## On the choice of pressure that gives WSeS (R3m) a desired minimum direct gap

This section follows a search for the pressure that gives WSeS (R3m) a minimum direct gap of 2.22 eV, within 0.01 eV, the minimum direct gap being calculated with GFN1-xTB in tblite. Runs are possible at no settings other than 0, 1, 2 and 3 GPa, so the question can be answered only to within the spacing of this set.

At 0 GPa, the starting point, the result is 2.14 eV. The search began at an end of the available settings, where the result proved too low. With every remaining option on the opposite side, the natural next step was 2 GPa, and it produced 2.22 eV. With this value inside the tolerance, the search comes to an end.